The density of Si2GeSnO8 (P1) as a function of biaxial strain in the (001) plane: locating a target value

Using PBE in VASP, we search for the biaxial strain in the (001) plane at which the density of Si2GeSnO8 (P1) equals 2.92 g/cm³, give or take 0.01 g/cm³. Since calculations could be done at -3, -1.5, 0, +1.5 and +3 % only, the question must be answered among these values.

At 0 %, the starting point, the result is 3.01 g/cm³. Because stretching a crystal usually lowers its density and the current value is too high, the search moves to +1.5 %. The result there is 2.94 g/cm³. We are closer but not there yet. Going further, to +3 %, yields 2.88 g/cm³. No available setting meets the tolerance. The neighbouring settings +1.5 % and +3 % bracket 2.92 g/cm³, yet both miss it. +1.5 % comes closest, with 2.94 g/cm³, and linear interpolation puts the target at roughly +2.0 %.